### Screening films that contain sodium by work function

The search covers 10 films that contain sodium. The goal is a work function within 0.050 eV of 4.953 eV, computed with r2SCAN in VASP for one candidate after another. The table lists the mean nearest-neighbour distance of each candidate, taken from earlier calculations.

\begin{tabular}{lrrr}
\hline
candidate & crystal structure & film & mean nearest-neighbour distance (Å) \\
\hline
NaCrSe2(11-20) & R-3m & 3.7 Å & 2.539 \\
NaBi(110) & P4/mmm & 19.2 Å & 3.284 \\
NaAlSi(100) & P4/nmm & 6.2 Å & 2.701 \\
Na3P(10-10) & P6\_3/mmc & 12.8 Å & 2.747 \\
Th3Na(111) & Cu3Au type & 8.6 Å & 3.450 \\
NaAlGe(100) & P4/nmm & 6.2 Å & 2.728 \\
NaLi(110) & – & 10 Å, Na at the surface & 2.965 \\
NaGa4(100) & I4/mmm & 8.4 Å & 2.675 \\
Na6ZnGe2(010) & C2/m & 5.2 Å & 2.689 \\
NaCu4S4(11-20) & P-3m1 & 7.5 Å & 2.248 \\
\hline
\end{tabular}

Earlier results for films that contain sodium show that those with a larger mean nearest-neighbour distance mostly have a smaller work function. This guides the choice. NaLi(110) is calculated first and gives 3.219 eV. Since the value falls short of the target, we pick NaCu4S4(11-20), with a smaller mean nearest-neighbour distance of 2.248 Å. Its result is 4.935 eV. That matches the target of 4.953 eV, and the search among the crystals stops here.